We search 10 crystals that contain magnesium for one with a refractive index of 2.54, within 0.02. Each candidate is calculated separately with PBE in VASP.

Here is the band gap of each candidate, taken from earlier calculations.

| candidate | structure | band gap (eV) |
|---|---|---|
| NaLiMg2V2O8 | Amm2 | 3.494 |
| MgSnO2 | P2_1/m | 1.958 |
| MgTiO3 | cubic perovskite | 1.585 |
| Mg3Zn2CdS6 | P3m1 | 1.911 |
| Mg4HgTe5 | Imm2 | 1.329 |
| Mg2GeSnO4 | Pm | 1.711 |
| MgS | zinc blende | 3.378 |
| MgZnGe2O6 | R3 | 2.717 |
| Mg2TiSnO6 | P4mm | 2.476 |
| Y2MgS4 | P-6m2 | 1.844 |

In crystals that contain magnesium, a lower refractive index mostly goes with a larger band gap, according to earlier results. This guides the search.

We start with Mg2GeSnO4, which gives 2.19.

The value is below the target. We move to a smaller band gap and try Mg4HgTe5 (1.329 eV), which gives 2.59.

Fitting a straight line to the last two results points to about 1.377 eV in band gap. Among those left, MgTiO3 is nearest with 1.585 eV. Its result is 2.53.

That is the crystal we were after. The search ends.